The task is to find the thickness of a film with (110) faces at which FePd (P4/mmm) has a mean nearest-neighbour distance of 2.6284 Å, within 0.0040 Å. The runs use PBE in VASP. The set of possible settings is fixed. It consists of 3.8, 7.7, 11.5 and 15.3 Å.

The first run is at 7.7 Å. It gives 2.5996 Å.

This is too low. One run does not show the direction. A second run at 11.5 Å gives 2.6269 Å.

That meets the tolerance, and the search stops after two runs.